# A wanted mean nearest-neighbour distance for ZrTa5C6 (P-3m1) by adjusting the biaxial strain in the (0001) plane

At which biaxial strain in the (0001) plane does the mean nearest-neighbour distance of ZrTa5C6 (P-3m1) reach 2.2171 Å, within 0.0010 Å? Runs with PBE in VASP 6.6.1 answer this. Only the settings -3, -2, -1 and 0 % are available for calculation, and no values in between can be run.

At 0 %, the first calculation gives 2.2468 Å. It is known that stretching a crystal usually moves its atoms apart. Because the current value is too high, the next run used -1 % and obtained 2.2366 Å. A linear estimate puts the target at roughly -2.9 %, so the next run is at -3 %, the closest setting. It gives 2.2172 Å. This meets the target. The answer is -3 %, with 2.2172 Å, found in three runs.

Each run mentioned above appears in the table below, listed in the order it was made.

```
strain (%)  mean nearest-neighbour distance (Å)
0                                        2.2468
-1                                       2.2366
-3                                       2.2172
```